The task is to find the share of Li replaced by Na that brings the maximum zone-centre vibration frequency of Li (bcc) to 273.4 cm⁻¹, within 10.0 cm⁻¹. Each run is a PBEsol calculation in VASP. Only the settings 0, 25, 75 and 100 % are open to us.

We begin at 100 %. The result is 121.7 cm⁻¹. The first run used an extreme setting. Its value is too low. Only settings on one side remain. The next run uses 25 %. It gives 278.2 cm⁻¹. The result is close enough to 273.4 cm⁻¹. The search is complete after two runs.